Which of 11 crystals of space group I4/mmm that contain nitrogen has an elastic constant C44 of 21.20 GPa, within 4.00 GPa? We calculate the elastic constant C44 one candidate at a time with PET-OMat-S in UPET. For each candidate, the formation energy from earlier calculations is as follows.

| candidate | formation energy (eV/atom) |
|---|---|
| Hf4CN2 | -1.37 |
| Zr3CN2 | -1.55 |
| Sc2InN3 | -1.19 |
| ZrHf2CN2 | -1.56 |
| TaW2N3 | -0.34 |
| TaNb4N5 | -0.96 |
| YSc2N3 | -1.85 |
| Ti2Nb3N5 | -1.27 |
| Sc2AlN3 | -1.63 |
| Hf4CN3 | -1.65 |
| Sc2GaN3 | -1.28 |

Among crystals of space group I4/mmm that contain nitrogen, a higher formation energy has mostly gone with a lower elastic constant C44 in earlier results, and the search uses this as a guide.

The first candidate is ZrHf2CN2, with an elastic constant C44 of 135.42 GPa. With the result too high, we turn to TaW2N3, which has a higher formation energy (-0.34 eV/atom). Result: 21.91 GPa. The search is therefore over: this crystal meets 21.20 GPa.